The question was what biaxial strain in the (0001) plane brings the band gap of MoSeS (P-6m2) to 0.34 eV, give or take 0.02 eV. I searched for the answer with PBEsol in PySCF 2.15.1. I should mention that the geometries were relaxed beforehand with PBE+D3(BJ). The settings available to me are -0.8, 0, +0.8 and +1.6 %, and nothing in between.

I started at 0 % and got 0.64 eV. The value was above the target. Since a single run doesn't show the direction, I made a second one at +0.8 %, which gave 0.48 eV.

From a linear estimate based on the last two results, the target should lie near +1.50 %. I ran the closest available setting, +1.6 %, and got 0.33 eV. That falls within the tolerance, so I did not need further runs. It took three runs in all.